Which pressure brings the volume per atom of ZnS (zinc blende) to its target value

We have been determining, by calculation with PBEsol in VASP 6.6.1, which pressure gives ZnS (zinc blende) a volume per atom of 18.3 Å³ to within 0.1 Å³. The calculations could only be carried out at 0, 1.5, 3 and 4.5 GPa, so the answer has to be read from these settings.

A first run at 0 GPa yielded 19.2 Å³.

Since pressure lowers the volume per atom, and the value found so far was too high, the search shifted to 3 GPa, where the result was 18.6 Å³.

From a linear estimate based on the last two runs we expected the target at about 4.5 GPa, so we ran at 4.5 GPa, the closest setting available, and obtained 18.3 Å³.

This lies within the tolerance, so the search ended here after three runs.